# SnS2 (CdI2 type): biaxial strain in the (0001) plane required for a target band gap

Question: at which biaxial strain in the (0001) plane does the band gap of SnS2 (CdI2 type) reach 1.216 eV, within 0.010 eV? Answered by calculations with PBE+D3(BJ) in the unnamed plane-wave code. Settings that can be run are limited to -0.8, 0, +0.8 and +1.6 %.

Run 1, at +0.8 %, gives 1.137 eV.

With the value too low and only one run so far, the next run is at +1.6 %. It gives 1.043 eV.

The last two runs, joined by a straight line, put the target near +0.13 %. At 0 %, the nearest setting, the result is 1.221 eV.

That meets the target 1.216 eV within tolerance. Search stopped after three runs.